The question was at which biaxial strain in the (11-20) plane the mean nearest-neighbour distance of SiGe4Sn (P3m1) reaches 2.4780 Å, within 0.0020 Å. It was answered by calculations with MACE-MPA-0 in MACE. No runs can be made at settings other than -2.25, -1.5, -0.75 and 0 %.

A value of 2.4434 Å was obtained from the first run, at -2.25 %. The run so far gave a value that is too low, and stretching a crystal usually moves its atoms apart. This points towards -0.75 %, which was run next and gave 2.4649 Å.

By a linear estimate through the last two runs, about +0.16 % would be needed. At 0 %, the nearest setting available, 2.4767 Å was obtained. This lies within the tolerance, and the search was stopped after three runs.

A complete list of the runs is given below, in chronological order.

```
strain (%)  mean nearest-neighbour distance (Å)
-2.25                                    2.4434
-0.75                                    2.4649
0                                        2.4767
```